## Tuning the lattice parameter a of YNi (Pnma) by pressure

Calculations with PBEsol, carried out in SIESTA, are used to find the pressure that brings the lattice parameter a of YNi (Pnma) to 6.79 Å, within 0.02 Å. The data cover the settings 0, 2.5, 5 and 10 GPa and no others.

Starting at 0 GPa yields 7.01 Å. Given that pressure usually shortens the lattice parameters, and that the present result is too high, the search continues with 2.5 GPa. The value there is 6.90 Å. Drawing a straight line through the two latest results puts the target near 5.0 GPa. At 5 GPa, the nearest setting, the result is 6.80 Å. The run at 5 GPa gives 6.80 Å, which meets the target. In total three runs were needed.